### Screening films with (11-20) faces for a chosen surface energy

Among 12 films with (11-20) faces, we look for a surface energy of 2.346 J/m² within 0.060 J/m². Candidates are run one after another, with PBEsol in the unnamed plane-wave code.

Earlier calculations give the mean nearest-neighbour distance of each candidate. They are listed below.

| candidate | crystal structure | film | mean nearest-neighbour distance (Å) |
|---|---|---|---|
| GaInP2(11-20) | R-3m | 7.5 Å | 2.454 |
| GaSb(11-20) | wurtzite | 10.8 Å | 2.626 |
| Al2GaSb3(11-20) | P3m1 | 4.3 Å | 2.611 |
| TaSi3C4(11-20) | P3m1 | 7.9 Å | 1.863 |
| Al3Ag(11-20) | P-6m2 | 13.0 Å | 2.743 |
| MgCd3Te4(11-20) | R3m | 9.2 Å | 2.758 |
| Si2GeC(11-20) | R3m | 3.4 Å | 1.990 |
| Al2GaAs3(11-20) | P3m1 | 10.0 Å | 2.438 |
| InAlN2(11-20) | R-3m | 6.2 Å | 1.971 |
| MgTe(11-20) | NiAs type | 8.4 Å | 2.860 |
| Al5SbAs3P(11-20) | R3m | 8.1 Å | 2.432 |
| Hg(11-20) | hcp | 21.1 Å | 3.107 |

In films with (11-20) faces, a lower surface energy mostly goes with a larger mean nearest-neighbour distance, according to earlier results. This guides the search. For MgCd3Te4(11-20), the first candidate, the surface energy is 0.286 J/m². Too low. Next is TaSi3C4(11-20), whose mean nearest-neighbour distance is smaller, at 1.863 Å. The result is 2.304 J/m². This crystal fits, and the search is done after two runs.